A screen of crystals that contain rubidium for a chosen bulk modulus

To find a crystal among 13 crystals that contain rubidium with a bulk modulus of 10 GPa to within 1 GPa, sequential PBE calculations were carried out in GPAW. Prior calculations supplied the formation energy for the candidates, which is tabulated as follows.

\begin{tabular}{lr}
\hline
candidate & formation energy (eV/atom) \\
\hline
RbVF3 (cubic perovskite) & -2.6141 \\
RbPbI3 (cubic perovskite) & -1.0771 \\
Rb2SeBr6 (Fm-3m) & -1.0330 \\
CsRbF2 (R-3m) & -2.6328 \\
RbHgBr3 (cubic perovskite) & -1.0619 \\
Rb6BiAs (P4/mmm) & -0.2597 \\
RbK3F4 (Cmmm) & -2.6864 \\
RbKH2 (R-3m) & -0.1779 \\
Rb2SnF6 (P-3m1) & -2.7475 \\
RbLaCl4 (R-3m) & -2.3184 \\
RbPbBr3 (cubic perovskite) & -1.3403 \\
CsRbGeF6 (F-43m) & -2.7569 \\
Rb2K2Se3S3 (Cm) & -0.7927 \\
\hline
\end{tabular}

Candidates were chosen according to earlier findings for crystals that contain rubidium, in which a higher formation energy mostly accompanied a lower bulk modulus.

First, 28 GPa was obtained for RbK3F4. The result exceeded the target, so a candidate with a higher formation energy was calculated next. For RbPbBr3, with −1.3403 eV/atom, the result was 19 GPa. As the result was too high, Rb2K2Se3S3 followed, with a higher formation energy of −0.7927 eV/atom. It gave 13 GPa. A linear estimate from the last two results indicated a formation energy of about −0.5189 eV/atom. The nearest remaining candidate, Rb6BiAs (−0.2597 eV/atom), yielded 10 GPa. The result met the target of 10 GPa within the tolerance, and this crystal was taken as the one sought.